Using the biaxial strain in the (0001) plane to reach a target isotopically pure lattice thermal conductivity at 300 K for MgZnSe2 (P3m1)

In this example, the question is at which biaxial strain in the (0001) plane the isotopically pure lattice thermal conductivity at 300 K of MgZnSe2 (P3m1) reaches 11.51 W/(m K), within 0.08 W/(m K). To answer it, we run calculations with PBEsol in VASP 6.6.1. In this tutorial, the only settings we can run are -1, 0, +1 and +2 %.

At 0 %, the first run comes out at 11.27 W/(m K). Too low so far. One run is not enough to tell the direction, so the next calculation is at −1 %, giving 11.49 W/(m K). We are now within the tolerance, which ends the search after two runs.